Calculations in Quantum ESPRESSO with PBEsol are used here. They should find the biaxial strain in the (0001) plane at which Al5Ir (R-3c) reaches an in-plane stress of -2.3 GPa, within 0.4 GPa. We may pick from -1.6, -0.8, +0.8 and +1.6 %. No other setting can be run.

We start at +0.8 %. The result is 1.8 GPa.

Here the result is too high. It is known that more stretching needs more tensile stress. Following this, we try -1.6 %. It yields -4.7 GPa.

By a straight line through the last two points, the target lies at about -0.71 %. The run at -0.8 %, the nearest setting, gives -2.2 GPa.

The result matches -2.3 GPa within the tolerance. We stop here.